The search covers 12 crystals of two elements, and ends when a candidate with a maximum zone-centre phonon frequency without LO shift of 208.1 cm⁻¹, within 20.0 cm⁻¹, is found. Each LAK calculation is done in VASP. For reference, the table below lists the volume per atom of every candidate from previous calculations.

<table>
<tr><th>candidate</th><th>volume per atom (Å³)</th></tr>
<tr><td>Mg3Pd (Cu3Au type)</td><td>18.61</td></tr>
<tr><td>Rb2Te (antifluorite)</td><td>52.62</td></tr>
<tr><td>HfO2 (P4_2/nmc)</td><td>11.24</td></tr>
<tr><td>BaB6 (Pm-3m)</td><td>11.34</td></tr>
<tr><td>GaAs (zinc blende)</td><td>23.85</td></tr>
<tr><td>CsCl (CsCl type)</td><td>35.33</td></tr>
<tr><td>RuSi (CsCl type)</td><td>12.58</td></tr>
<tr><td>CsI (CsCl type)</td><td>49.37</td></tr>
<tr><td>TaN (rock salt)</td><td>10.93</td></tr>
<tr><td>CsBr (CsCl type)</td><td>40.46</td></tr>
<tr><td>ZnS (zinc blende)</td><td>20.44</td></tr>
<tr><td>NbP (I4_1md)</td><td>16.35</td></tr>
</table>

Earlier results for crystals of two elements show that those with a larger volume per atom mostly have a lower maximum zone-centre phonon frequency without LO shift, which guides the choice of candidate. First, TaN is calculated: 378.4 cm⁻¹. The result exceeds the target, so a crystal with a larger volume per atom is needed. ZnS, with 20.44 Å³, gives 271.9 cm⁻¹. On a linear estimate, the target corresponds to a volume per atom near 26.14 Å³. Among the remaining crystals GaAs is closest, at 23.85 Å³, and its result is 259.4 cm⁻¹. A straight line through the last two results puts the target at a volume per atom of about 37.84 Å³. Of the candidates left, CsCl comes nearest (35.33 Å³), and it gives 101.0 cm⁻¹. The search ended without a match. Going by the results so far and the rule that guided the search, the wanted crystal should have a volume per atom between 23.85 Å³ and 35.33 Å³, but none of the untried candidates falls within that range. The closest result was that of GaAs, at 259.4 cm⁻¹.